We look for the biaxial strain in the (100) plane at which Si3Ge3N8 (Pm) has a minimum direct gap of 2.887 eV. A difference of 0.020 eV is allowed. The runs use optB88-vdW in VASP 6.6.1. The crystal structures were relaxed beforehand with PBE. The choice is limited to 0, +1, +2 and +3 %. A run at a setting in between is not possible.

We start at +1 %. The result is 2.944 eV. This lies above the target. A second run at +3 % shows the direction. It gives 2.688 eV.

Since the target falls between the results at +1 % and +3 %, we go to +2 %. There we obtain 2.826 eV. The search ends without a match. The settings +1 % and +2 % are next to each other, and 2.887 eV lies between their results. Both miss the tolerance. +1 % comes closest, at 2.944 eV. Linear interpolation between the two gives about +1.5 %.

Each run is shown below, in the order in which it was made.

\begin{tabular}{lr}
\hline
strain (\%) & minimum direct gap (eV) \\
\hline
1 & 2.944 \\
3 & 2.688 \\
2 & 2.826 \\
\hline
\end{tabular}